Which of the crystals that contain sulfur has the wanted minimum direct gap: work so far

We are looking for a crystal among 12 crystals that contain sulfur whose minimum direct gap is 0.69 eV, to within 0.08 eV. Each candidate is calculated with LDA in CP2K, one after the other. For each candidate we already know the mean atomic mass, as shown below.

```
candidate          mean atomic mass (u)
CdSn2PbS4 (C2/m)                   85.7
Ge2As2Te4S (R3m)                   93.1
Ca3GeS (Pnma)                      45.0
Zn5Te4S (R3m)                      86.9
Zn2CdTe2S (Cm)                     88.4
ZrS2 (CdI2 type)                   51.8
RbLaS2 (R-3m)                      72.1
Cd3SO6 (P2_1/m)                    46.5
Sb2TeSeS (R3m)                     96.4
MgZn2S3 (P3m1)                     41.9
CdS (zinc blende)                  72.2
Zn4Te3S (Cm)                       84.5
```

Among crystals that contain sulfur, a higher mean atomic mass has mostly gone together with a smaller minimum direct gap in earlier results. That trend helps decide which candidate to try next.

The first candidate is Cd3SO6, and its minimum direct gap comes out as 0.17 eV. Too low. We therefore moved to a lower mean atomic mass and took MgZn2S3, with 41.9 u. It yields 2.16 eV. A straight line through the last two results puts the target at a mean atomic mass of about 45.3 u. Of the remaining candidates, Ca3GeS (45.0 u) comes nearest, and it gives 0.71 eV. Ca3GeS meets the target with 0.71 eV, after three runs.